Task: find the biaxial strain in the (001) plane at which the mean nearest-neighbour distance of Al2Ni (Immm) reaches 2.535 Å, within 0.002 Å. Calculations use r2SCAN in VASP 6.6.1. No settings other than -2.4, -1.6, -0.8 and 0 % can be run.

At -1.6 %, the first calculation yields 2.516 Å. The result so far is too low, and stretching a crystal usually moves its atoms apart. On that basis the search continues with 0 %, which returns 2.536 Å.

This agrees with the target within tolerance, which ends the search. Interpolation gives approximately -0.080 % for an exact value of 2.535 Å.